A target density among crystals that contain titanium

Aim: among 11 crystals that contain titanium, find one with a density of 19.456 g/cm³, within 0.300 g/cm³. Candidates are calculated one by one with r2SCAN in VASP 6.6.1. Known mean atomic mass of the candidates:

| candidate | structure | mean atomic mass (u) |
|---|---|---|
| TiNb4Ru5 | P4/mmm | 92.48 |
| TiMoN2 | R-3m | 42.96 |
| ZrTiPb2O6 | Amm2 | 64.95 |
| TiCo6Mo | P-6m2 | 62.18 |
| Hf3TiN4 | Pm-3m | 79.92 |
| Ti3N2 | R-3c | 34.32 |
| TiZnBr6 | R-3 | 74.08 |
| TiAl | P2/m | 37.42 |
| HfTiIr6 | Fm-3m | 172.46 |
| Ti3MoSi4 | Pmm2 | 43.99 |
| TiAlCoPt | Pmmm | 82.22 |

Earlier results for crystals that contain titanium show that a higher mean atomic mass mostly goes with a higher density, which guides the choice.

The first candidate, TiZnBr6, gives 4.652 g/cm³. The result is too low. Next comes HfTiIr6, whose mean atomic mass is higher (172.46 u). It gives 19.283 g/cm³. This is the crystal that was wanted, and the search ends.